This entry determines the biaxial strain in the (0001) plane at which Ta3Nb3AlPt (R3) attains a volume per atom of 17.18 Å³, within a tolerance of 0.02 Å³. The calculations use PET-OMAD-S and were run in UPET. Only the settings 0, +0.75, +1.5 and +2.25 % are accessible to calculation.

Starting at 0 %, one obtains 16.94 Å³.
The value obtained so far is too low. Since stretching a crystal usually gives it more volume, the next run is made at +0.75 %, which gives 17.06 Å³.
According to a straight line through the last two points, the target lies at about +1.50 %. Of the available settings, +1.5 % is nearest. It yields 17.18 Å³.
The result is thus close enough to the target, and the search is complete after three runs.